At what strain along [100] under uniaxial stress does SrCaZrTiO6 (I-4) have a uniaxial stress of 2.20 GPa, within 0.40 GPa? Rigid-ion Morse runs in LAMMPS 22 Jul 2025 are used to find out. Runs are possible only at -2, -1, +1 and +2 %.

The first run, at -2 %, gives -4.22 GPa.

Current value: too low. It is known that more stretching needs more tensile stress. Accordingly, +1 % comes next and gives 2.03 GPa. Close enough to 2.20 GPa. The search stops after two runs.